**On the biaxial strain in the (110) plane required for a given density of GaAl3N4 (P-4m2)**

The task is to find the biaxial strain in the (110) plane at which the density of GaAl3N4 (P-4m2) reaches 4.13 g/cm³, within 0.01 g/cm³. This is answered by calculations with r2SCAN in VASP. Only the settings -3.6, -2.4, -1.2 and 0 % are available for the runs.

A first run is made at -1.2 %. It gives 4.07 g/cm³. The current value is too low. It is known that stretching a crystal usually lowers its density, so the search continues with -3.6 %, which yields 4.18 g/cm³. Drawing a straight line through the last two points puts the target near -2.5 %. The next run is therefore made at -2.4 %, the nearest available setting, and gives 4.13 g/cm³. This lies within the tolerance of the target value, and no further runs are needed.